**Finding the biaxial strain in the (001) plane at which BaCaSn2O6 (P4/mmm) reaches a target band gap**

Goal: find the biaxial strain in the (001) plane that gives BaCaSn2O6 (P4/mmm) a band gap of 2.032 eV, to within 0.020 eV. Method: LDA in VASP. The available settings are -2.4, -1.6, -0.8 and 0 %. No other values can be run.

The search begins at -1.6 %, where the value is 1.872 eV. That is below the target. A single run cannot tell the direction, so we also try 0 %. It gives 1.559 eV. A straight line through the last two runs reaches the target at about -2.42 %. The nearest available setting is -2.4 %. It gives 2.023 eV. This is within the tolerance. The search ends after three runs.